A search for a target band gap of MgSnO3 (R32) by adjusting the strain along [11-20] under uniaxial stress

The aim is to find the strain along [11-20] under uniaxial stress at which the band gap of MgSnO3 (R32) reaches 3.81 eV, within 0.01 eV. Calculations with HSE06@PBE in GPAW are used to answer this. Before these calculations, the structures were relaxed with a different method, PBEsol. At settings other than -2.4, -1.2, 0, +1.2 and +2.4 %, no runs could be done.

We start at 0 %, which gives 3.95 eV.

This lies above the target. To find out which way to go, a second run is made at -1.2 %, and it gives 3.98 eV.

The direction was wrong. A run on the other side, at +1.2 %, gives 3.88 eV.

A linear estimate based on the last two runs points to about +2.9 %. We therefore run at +2.4 %, the closest available setting, and obtain 3.81 eV.

The result lies close enough to 3.81 eV to count as a match, and the search stopped here.

The table below lists all runs described above, in the order in which they were made.

<table>
<tr><th>strain (%)</th><th>band gap (eV)</th></tr>
<tr><td>0</td><td>3.95</td></tr>
<tr><td>-1.2</td><td>3.98</td></tr>
<tr><td>1.2</td><td>3.88</td></tr>
<tr><td>2.4</td><td>3.81</td></tr>
</table>